A target effective hole mass among crystals of space group P3m1

The aim is to find, among 15 crystals of space group P3m1, a crystal whose effective hole mass is 0.14 mₑ within 0.02 mₑ. Each candidate is calculated in turn with PBE in GPAW. The calculations start from structures already relaxed with PBEsol.

Earlier calculations supply the band gap for all candidates, which are listed here.

| candidate | band gap (eV) |
|---|---|
| Zn3Be3Se5S | 2.143 |
| Ge2SnTe2Se | 0.369 |
| TiSi3C4 | 1.103 |
| Mg4Te3Se | 2.057 |
| GaIn5P6 | 0.553 |
| Pb6TeS5 | 0.700 |
| AlBSbP | 0.732 |
| MgBeCdS3 | 2.138 |
| MgZn4CdO6 | 0.383 |
| Cu2AuI3 | 0.628 |
| MgHgSe2 | 0.307 |
| Cu4BrCl3 | 0.384 |
| Zn4SeS3 | 1.669 |
| AlGaBP3 | 0.904 |
| Al2GaBN4 | 3.518 |

Earlier results for crystals of space group P3m1 link band gap and effective hole mass: where the band gap is larger, the effective hole mass is mostly larger. This rule guides the search. Calculated first, Mg4Te3Se gives an effective hole mass of 0.52 mₑ. Too high, so the search moves to a smaller band gap. MgHgSe2, at 0.307 eV, gives 0.13 mₑ. It is therefore the crystal that was sought, and no further candidates need checking.